Among 8 crystals that contain vanadium, one with a formation energy of -2.4392 eV/atom within 0.0900 eV/atom is searched for. Each candidate is calculated in turn with PBE using CP2K. From previous calculations, the mean nearest-neighbour distance is available for each candidate. These values are given below.

\begin{tabular}{lrr}
\hline
candidate & structure & mean nearest-neighbour distance (Å) \\
\hline
VSiGe & I4mm & 2.603 \\
VMo3 & Cmmm & 2.662 \\
TiTaVMoSi8 & Pmm2 & 2.498 \\
Hf3VCN3 & Amm2 & 2.207 \\
Ti2V2SiGe3 & Fmm2 & 2.647 \\
NbVO5 & P2/m & 1.785 \\
ZrVSi2 & R-3m & 2.522 \\
Li2TaVO6 & R-3 & 1.924 \\
\hline
\end{tabular}

In choosing among the candidates, use is made of the observation that, for crystals that contain vanadium, a larger mean nearest-neighbour distance mostly goes with a higher formation energy.

For ZrVSi2, the first candidate, the formation energy comes out as -0.3646 eV/atom. This is too high, so a crystal with a smaller mean nearest-neighbour distance is taken next: NbVO5, with 1.785 Å. It gives -2.3871 eV/atom. With two runs made in total, this crystal is identified as the one sought.